Target: an electron affinity of 4.423 eV, within 0.070 eV, among 8 films with (11-20) faces. Candidates are run one by one with HSE06@PBE in GPAW. The structures used here were relaxed with PBEsol in advance.

The table lists the band gap of every candidate, taken from earlier calculations.

```
candidate,crystal structure,film,band gap (eV)
LiInS2(11-20),R3m,3.8 Å,4.0
B2CS(11-20),R3m,8.7 Å,1.4
Si3Ge(11-20),P3m1,"3.9 Å, H-capped",3.7
NaSbTeSe(11-20),R3m,8.4 Å,1.5
MgCd2O3(11-20),P3m1,3.4 Å,3.1
In3AsP2(11-20),P3m1,6.3 Å,1.1
Rb3Sr3Se2C3O7F3(11-20),–,"8 Å, Se at the surface",3.6
Li4NCl(11-20),R-3m,7.2 Å,2.5
```

Earlier results show a pattern for films with (11-20) faces. Those with a larger band gap mostly have a smaller electron affinity, which guides the next pick.

The first candidate is MgCd2O3(11-20). Its electron affinity comes out at 3.699 eV.

That is too low, so a crystal with a smaller band gap is next: Li4NCl(11-20), at 2.5 eV. It gives 1.808 eV.

Against the rule of thumb, Li4NCl(11-20) moved the result away from the target, so band gap alone does not decide. The search continues. To bring the value up, In3AsP2(11-20) follows, whose band gap of 1.1 eV is smaller. Result: 4.390 eV.

This crystal is the one looked for, found after three runs.